We look for a crystal among 13 crystals of space group Cm that contain sulfur whose density is 6.8 g/cm³, to within 0.1 g/cm³. Candidates are calculated one by one with r2SCAN in VASP. Each candidate's mean atomic mass is known in advance and appears in the table below.

```
candidate	mean atomic mass (u)
Cd7Te3Se3S	103
HgPb3Se2S2	131
Zr2Sn2SeS7	60
Zn6Se5S	68
AlGaIn2S5O	50
Na4Se5S	52
Zn3HgSe2S2	77
Cd4TeSeS2	90
Cd4TeSe2S	96
SnPb5Se3S3	124
Pb6Te2Se3S	147
Cd3HgS4	83
Zn3CdTeSeS2	72
```

In earlier results for crystals of space group Cm that contain sulfur, the density was mostly higher when the mean atomic mass was higher. The next candidate is chosen with this in mind.

The search begins with Zr2Sn2SeS7, and the result is 4.1 g/cm³.

Since the value falls short of the target, SnPb5Se3S3 was taken next because of its higher mean atomic mass of 124 u. The result is 7.4 g/cm³.

A straight line through the last two results puts the target at a mean atomic mass of about 112 u. Of the remaining candidates, Cd7Te3Se3S comes nearest (103 u), and it gives 6.8 g/cm³.

This crystal meets the target of 6.8 g/cm³, and the search stops after three runs.